This section searches for the biaxial strain in the (110) plane at which In2Ge2O7 (Fd-3m) has a mean nearest-neighbour distance of 1.9628 Å, within 0.0006 Å. The runs use PBE in the unnamed code. At present, the runs are limited to -1, -0.5, 0, +0.5 and +1 %.

The first run, at 0 %, gives 1.9743 Å.

The value so far is too high. Since stretching a crystal usually moves its atoms apart, the next run uses -0.5 %, which gives 1.9687 Å.

A linear estimate from the previous two runs gives about -1.03 %. Next comes -1 %, the nearest available setting, with 1.9630 Å.

This is within the tolerance, so the search ends here.